The target is a minimum direct gap of 3.697 eV for ScGe3H3O6 (R3m), within 0.020 eV, and the setting to be found is the pressure. All runs use GLLB-SC in GPAW. The calculations were performed on crystal structures previously relaxed with r2SCAN. Calculations can be run only at the following settings: 0, 1.5, 3 and 6 GPa.

The search begins at 0 GPa. The result is 3.994 eV.

The starting setting sat at the edge of what is available, and the value it produced is too high. That leaves only settings on one side. Running 1.5 GPa next gives 3.805 eV.

A linear estimate from the last two runs puts the target at about 2.4 GPa. We run the nearest available setting, 3 GPa, and get 3.689 eV.

With this result inside the tolerance, the search for 3.697 eV is complete after three runs.